# A screen of crystals of four elements for a chosen volume per atom

Among 11 crystals of four elements, we look for a volume per atom of 13.4 Å³, allowing a tolerance of 0.8 Å³. The volume per atom is computed with PBEsol in VASP, one candidate at a time. Each candidate's mean atomic mass is available beforehand and is shown below.

```
candidate    structure  mean atomic mass (u)
AlInBiP           Pmm2                    95
Cd4HgSe4S          R3m                   100
Al2GaIn2N5          C2                    42
K2PdBr3Cl         Amm2                    66
Li7Mn4IrO12         C2                    27
TaPbSbO6         F-43m                    67
MnFe2NiB2         Cmm2                    41
Fe2Co2BC            Pm                    42
Ta8NbWC10         P2/m                    92
CaHfPb2O6         P4mm                    73
Sr2FeTeO6        Fm-3m                    45
```

Earlier results for crystals of four elements show a tendency for the volume per atom to be larger when the mean atomic mass is higher. This is used to guide the selection.

For MnFe2NiB2, the first candidate, the volume per atom comes out as 8.6 Å³. The value falls short of the target, so we turn to a higher mean atomic mass and calculate Sr2FeTeO6 (45 u), which yields 12.8 Å³. With 12.8 Å³, Sr2FeTeO6 meets the target, so two runs were needed in total.